The task is to find, among 16 crystals of space group I4/mmm, one with a Young's modulus within 10.0 GPa of 190.4 GPa. Each candidate requires a separate MACE-MPA-0 calculation in MACE.

Values of mean nearest-neighbour distance for the candidates, from earlier calculations:

```
candidate      mean nearest-neighbour distance (Å)
ThCr2Ge2                                    2.6227
LiNi8                                       2.4702
LaY3P4                                      2.8594
Ba4ZrHfTi2O12                               2.1955
Nb4VN5                                      2.1395
Al2Co                                       2.4972
Zr3HfN4                                     2.2759
Ti4NbN5                                     2.0882
ZrTiNb2O8                                   2.1644
SnPb6Se7                                    3.0820
Mg2ZnCdO4                                   2.1674
Na5In3O4                                    2.2732
Ni2IrSi6                                    2.3781
Ti2InCu                                     2.8393
TaV4C5                                      2.0490
Cr4Fe3RuN2                                  2.0279
```

The choice is guided by earlier results for crystals of space group I4/mmm, in which a larger mean nearest-neighbour distance was mostly accompanied by a lower Young's modulus.

ThCr2Ge2 is calculated first. Its Young's modulus is 76.3 GPa. The value is below the target, which calls for a smaller mean nearest-neighbour distance. Zr3HfN4, at 2.2759 Å, gives 326.0 GPa. A straight line through the last two results puts the target at a mean nearest-neighbour distance of about 2.4642 Å. Of the crystals left, LiNi8 comes nearest, with 2.4702 Å, and gives 197.2 GPa. With this result the crystal matches the target of 190.4 GPa within the tolerance, and the search stops.